We ask which of 9 crystals that contain sodium has a band gap of 2.97 eV, within 0.10 eV. We compute the band gap for one candidate at a time with r2SCAN in VASP.

Previous calculations provide the formation energy for all candidates. The table below collects them.

```
candidate           formation energy (eV/atom)
Na2CaSiO4 (I-42m)                       −2.673
NaBr (CsCl type)                        −1.744
NaLiLa2Hf4O12 (P1)                      −3.629
NaTlO2 (R-3m)                           −1.252
Na3LiO2 (Pn-3m)                         −1.474
Na2CO3 (C2/m)                           −1.912
Na6ZnSe4 (P6_3mc)                       −1.217
Ba6Na2PN (P-3m1)                        −0.469
BaNaTiNbO6 (F-43m)                      −3.103
```

The choice of candidates follows a trend in earlier results for crystals that contain sodium. There, a higher formation energy mostly comes with a smaller band gap. The first candidate is Na2CaSiO4. Its band gap comes out as 4.58 eV. The value lies above the target, so we move to a higher formation energy. Na3LiO2 has −1.474 eV/atom and gives 3.16 eV. We draw a straight line through the last two results. It places the target near a formation energy of −1.314 eV/atom. The nearest remaining candidate, NaTlO2 at −1.252 eV/atom, gives 1.05 eV. A total of three runs did not yield the wanted crystal. The search rule, together with these results, points to a formation energy between −1.474 eV/atom and −1.252 eV/atom. None of the untried candidates has a formation energy within these bounds. The result closest to the target was that of Na3LiO2, at 3.16 eV.